The question is which of 12 sheets that contain selenium has a minimum direct gap of 0.878 eV, to within 0.030 eV. The minimum direct gap is calculated for one candidate at a time with the unnamed plane-wave code at the PBE+D3(BJ) level.

For each candidate the mean nearest-neighbour distance has been computed before, and the results are set out here.

| candidate | form | mean nearest-neighbour distance (Å) |
|---|---|---|
| Ga3InSe4 | 2 layers | 2.490 |
| In6TeSe2S3 | 2 layers | 2.617 |
| GaIn3Se3S | 2 layers | 2.542 |
| GaInSe2 | parallel, Se over In | 2.571 |
| AgBiP2Se6 | 3 layers | 2.336 |
| Ga2TeSe | single layer | 2.513 |
| Sn3Se5S | 2 layers | 2.681 |
| Mo3Se2S4 | single layer | 2.429 |
| W2MoSeS5 | single layer | 2.418 |
| Mo3TeSeS4 | 2 layers | 2.445 |
| In3TeSeS | single layer | 2.643 |
| Sb2Se3 | 4 layers | 2.680 |

In earlier results for sheets that contain selenium, the mean nearest-neighbour distances and minimum direct gaps have mostly moved in opposite directions, a larger mean nearest-neighbour distance usually meaning a smaller minimum direct gap. The selection follows this pattern.

First in line is In3TeSeS, with a calculated minimum direct gap of 1.501 eV. This is too high, so a crystal with a larger mean nearest-neighbour distance is taken next: Sn3Se5S, whose mean nearest-neighbour distance is 2.681 Å. It gives 0.711 eV. The two most recent results, taken as lying on a straight line, indicate a mean nearest-neighbour distance of approximately 2.673 Å. Sb2Se3, with 2.680 Å, is closest to this and yields 0.861 eV. This is the crystal that was sought, and the search ends after three runs.